Share of Ca replaced by Sr required for a chosen lattice parameter a in Ca3AsBr3 (Pm-3m)

Using GPAW 26.7.0 at the r2SCAN level, we searched for the share of Ca replaced by Sr giving Ca3AsBr3 (Pm-3m) a lattice parameter a of 5.989 Å, within 0.020 Å. The settings open to us are limited to 0, 33.3, 66.7 and 100 %.

At 66.7 % the result is 6.159 Å. The value is above the target. With only one point the direction is unclear, so a second run at 100 % was made, giving 6.257 Å. Linearly, the target should lie near 9 %. The closest setting available is 0 %, and it gives 5.928 Å. A straight line through the last two runs reaches the target at about 19 %. The nearest available setting is 33.3 %, which gives 6.051 Å. No setting meets the tolerance. The target of 5.989 Å lies between the results for the neighbouring settings 0 % and 33.3 %, but neither is close enough. The closer is 0 %, at 5.928 Å. A straight line between the two results reaches the target at about 17 %.